The aim is to identify one of 8 point defects in crystals that contain oxygen with a substitution energy of 2.398 eV, accurate to 0.200 eV, and PET-OMat-S+D3(BJ) calculations in UPET 0.3.1 are carried out candidate by candidate. As a starting point, the change in volume per atom of every candidate is available from earlier calculations, and these values are given in the following table.

```
candidate  crystal structure                      defect  change in volume (%)
BaTiO3                   R3m  In-doped, cell of 35 atoms                 1.917
Sr2NbAlO6              Fm-3m  Ga-doped, cell of 40 atoms                 1.020
ScInSi2O7                 C2  Sn-doped, cell of 44 atoms                −0.378
Sr2ZrSnO6               I4/m  Ba-doped, cell of 30 atoms                 1.256
Al3GaO6                   R3  Hg-doped, cell of 40 atoms                 3.200
Hf3TiO8                I-42m  La-doped, cell of 24 atoms                 6.027
SiO2                P4_2/mnm   B-doped, cell of 24 atoms                 1.573
TiSnPb2O6               P4mm  Sc-doped, cell of 40 atoms                 0.325
```

Among point defects in crystals that contain oxygen, earlier results indicate that a larger change in volume per atom mostly goes together with a higher substitution energy, which served as a guide in selecting the next candidate. The search starts with Hg-doped Al3GaO6, for which the calculation gives 6.202 eV. The value lies above the target, which points to a candidate whose change in volume per atom is smaller. For Ga-doped Sr2NbAlO6, with 1.020 %, the result is 3.241 eV. The linear estimate points to a change in volume per atom of about 0.399 %, and among the crystals still available Sc-doped TiSnPb2O6, at 0.325 %, lies closest. It gives −4.079 eV. After three runs, the search ends without a match. Both the accumulated results and the selection rule point to a change in volume per atom between 0.325 % and 1.020 % for the sought crystal, but no remaining candidate lies in this range, and the nearest result, 3.241 eV, belongs to Ga-doped Sr2NbAlO6.